## Search for the biaxial strain in the (001) plane that yields a target in-plane stress in NaLiFe2P2 (P4mm)

This search addresses the biaxial strain in the (001) plane at which NaLiFe2P2 (P4mm) attains an in-plane stress of 0.9 GPa (tolerance 0.2 GPa), using GPAW 26.7.0 at the PBEsol level. The accessible settings were limited to -1, -0.5, +0.5 and +1 %, and no intermediate values were considered.

An initial run at -0.5 % yields -0.9 GPa.

+0.5 % was tried next, because the value so far was too low and more stretching needs more tensile stress. It gave 0.9 GPa.

The tolerance is therefore satisfied, and the search was completed after two runs.